The maximum zone-centre phonon frequency without LO shift of Sc2GaN3 (P-3m1) is to be brought to 629.4 cm⁻¹, within 2.0 cm⁻¹, by adjusting the biaxial strain in the (0001) plane. Each setting is calculated with MACE-MPA-0 using MACE. Calculations are available only at the following settings: -2.25, -1.5, -0.75 and 0 %.

The first setting tried is 0 %, and the value there is 619.8 cm⁻¹. The search proceeds to -1.5 % and obtains 641.3 cm⁻¹. This follows from the first run, made at the edge of the range, having returned too low a value, which left only one side to explore.

A linear estimate based on the last two runs gives about -0.67 %. Taking the nearest available setting, -0.75 %, the result is 630.6 cm⁻¹. This is within the tolerance, and the search ends after three runs.